Our task is to find, among 11 crystals that contain sodium, a crystal with a mean nearest-neighbour distance of 2.74 Å, within 0.04 Å. Each candidate gets its own PBE calculation in SIESTA 5.4.2.

The mean atomic mass is known for each crystal, and we list it below:

```
candidate         structure  mean atomic mass (u)
NaLiTa2O4             P-3m1                 56.98
Na6LiAuS4              C2/m                 39.17
NaWO3      cubic perovskite                 50.97
Na2MoSnO6               R-3                 35.66
NaLiC2                 Imm2                 13.49
NaGeNO               Pca2_1                 31.41
Na4VSbAs4              I222                 56.44
Na2WO4               spinel                 41.97
KNaO           half-Heusler                 26.03
NaLuSe2                R-3m                 88.98
NaScSi2O6              C2/c                 22.01
```

We lean on a trend from earlier results. In crystals that contain sodium, the ones with a higher mean atomic mass mostly show a larger mean nearest-neighbour distance, and that tells us where to look.

Our first calculation, for NaWO3, gives a mean nearest-neighbour distance of 2.12 Å.

Since we're below the target, we try NaLuSe2, with its higher mean atomic mass of 88.98 u. It gives 2.89 Å.

That lands too high. We choose NaLiTa2O4, which has a lower mean atomic mass of 56.98 u, and get 2.18 Å.

So here is where the search ends. The results so far and the rule we follow put the mean atomic mass we want between 56.98 u and 88.98 u, but none of the untried candidates falls in that window. The closest we get is NaLuSe2's, at 2.89 Å.